## Reaching a chosen mean nearest-neighbour distance in CoNiAu2Sn4 (C2/m) by adjusting biaxial strain in the (001) plane

Our aim is to tune the biaxial strain in the (001) plane until the mean nearest-neighbour distance of CoNiAu2Sn4 (C2/m) equals 2.5833 Å within 0.0030 Å, with every step computed using PBEsol in VASP. In answering it, we can draw only on calculations at -4.5, -3, -1.5 and 0 %, the settings at which runs are possible.

A first calculation at 0 % returns 2.5920 Å. The result up to this point is too high. It is known that stretching a crystal usually moves its atoms apart, so the setting has to be shifted accordingly, and with −3 % the calculation gives 2.5587 Å. With the target enclosed by the runs at −3 % and 0 %, the next choice is −1.5 %, between these two settings. There the result is 2.5817 Å. This meets the target of 2.5833 Å within the tolerance, and so the search is finished.

The table below lists all of the runs described above, in the order in which they were made.

```
strain (%)  mean nearest-neighbour distance (Å)
0                                        2.5920
−3                                       2.5587
−1.5                                     2.5817
```